At which biaxial strain in the (10-10) plane does the volume per atom of Al2CuAg (P-6m2) reach 15.28 Å³, within 0.03 Å³? Calculations with PBEsol in the unnamed plane-wave code answer this. For this question the available settings are 0, +1, +2 and +3 %. No other values can be computed.

A first run is made at +1 %. It gives 14.92 Å³. Here the value is too low, and stretching a crystal usually gives it more volume. This points to +3 % as the next setting, which yields 15.30 Å³. The target, 15.28 Å³, is reached within the tolerance, so the search ends. By interpolation between the runs, the setting for exactly 15.28 Å³ is about +2.89 %.